The band gap of 15 crystals of space group Cm is calculated one by one with PBEsol in the unnamed code until one comes to 1.80 eV within 0.07 eV.

The candidates and their mean atomic masses, known in advance:

```
candidate,mean atomic mass (u)
Sc2SiGeO7,27.5
Ge7Sn,78.4
Ge5Sn7,99.5
Al2GaSb2As,73.7
AlGa2Cd3Sb3Te3,104.3
Al2Cd3SnO8,45.6
In3Ag3TeSe5,99.2
AlGaInAsP2,58.1
Ba4CdSnAs4,108.0
Y5ScAs3Te3,91.4
Cu2GeSe3,72.8
B2PN,16.7
Ag10P2S8ICl3,67.9
In6Sb2As3P,99.0
Sc2Zn2GaInO8,38.1
```

Earlier results for crystals of space group Cm show that those with a higher mean atomic mass mostly have a smaller band gap. This trend guides the choice of candidates, and it applies only to crystals of space group Cm.

1. The first candidate is Al2Cd3SnO8, with a band gap of 0.88 eV.
2. Too low: the search moves to a lower mean atomic mass, choosing Sc2SiGeO7 (27.5 u). The result is 4.51 eV.
3. A linear estimate through the last two points gives a mean atomic mass of about 41.0 u, so Sc2Zn2GaInO8, at 38.1 u, is next. It yields 1.76 eV.

This crystal is the one that was looked for. No further candidates are checked.